Target: a shear modulus of 85 GPa, within 4 GPa, among 16 crystals that contain scandium. Each candidate is calculated in turn with PET-OMAD-S in UPET. Known formation energy of the candidates, from previous calculations:

```
candidate      structure  formation energy (eV/atom)
ScVSi2            Pmn2_1                       -0.66
ScAlN2              C2/m                       -1.63
ScCuSn      half-Heusler                       -0.61
Sc3AuRh2           P-3m1                       -0.90
ScAl3N4               Cm                       -1.51
Sc3ZrB2C4           Amm2                       -0.66
ScTa3Re2            Imm2                       -0.13
YSc5N6              P2/m                       -2.03
Y2Sc3GaN6             R3                       -1.56
Sc3Al2InN6            Cm                       -1.33
Y2Sc2InN5            R3m                       -1.52
ScZr3B2C4           Amm2                       -0.71
Sc2GaCu           P4/mmm                       -0.47
ScTiCN               R3m                       -1.39
YScAl2N4            R-3m                       -1.51
YSc2N3              C2/m                       -1.98
```

Among crystals that contain scandium, a higher formation energy has mostly gone with a lower shear modulus in earlier results. The choice is guided by this.

For ScZr3B2C4, taken first, the shear modulus is 96 GPa. Too high. Next comes ScCuSn, whose formation energy is higher (-0.61 eV/atom). Result: 54 GPa. Too low. Next comes ScVSi2, whose formation energy is lower (-0.66 eV/atom). Result: 84 GPa. This crystal meets the target. The search was completed in three runs.